Using PBE+D3(BJ) in the unnamed plane-wave code, we go through 11 sheets that contain chlorine one by one, looking for an electron affinity of 6.5 eV within 0.1 eV.

For each candidate, the band gap from earlier calculations is as follows.

| candidate | form | band gap (eV) |
|---|---|---|
| GaTeCl | 3 layers | 2.183 |
| Zr2TiSnN4Cl4 | 2 layers | 1.347 |
| CuCl2 | 2 layers | 0.156 |
| NaNbCl6 | single layer | 2.311 |
| LiBiBr2Cl2 | 3 layers | 2.655 |
| PdPtCl4 | 2 layers | 1.075 |
| NiCl2 | single layer | 1.175 |
| CdCl2 | 4 layers | 3.599 |
| LuYCl6 | 3 layers | 4.787 |
| MgCl2 | 2 layers | 5.909 |
| AlCl3 | 4 layers | 5.193 |

Earlier results for sheets that contain chlorine show that those with a larger band gap mostly have a smaller electron affinity, which helps choose where to look next.

The first candidate is LuYCl6, and its electron affinity comes out as 3.4 eV. Below the target. CuCl2 has a smaller band gap, 0.156 eV, and gives 6.4 eV. That fits the target of 6.5 eV, so this crystal is the answer.